We look for the number of layers that brings the minimum direct gap of ZrSeS (P3m1) to 1.156 eV (tolerance 0.006 eV), calculating with rev-vdW-DF2 in VASP. Before the calculations, each structure was relaxed with PBE+D3(BJ). The available settings are 1, 2, 3 and 5 layers, and no others.

The first run, at 5 layers, gives 1.093 eV. We started at the end of the range, and the result came out too low. That leaves settings on one side only. Next is 2 layers, which gives 1.157 eV. That is within the tolerance, so the search stops here.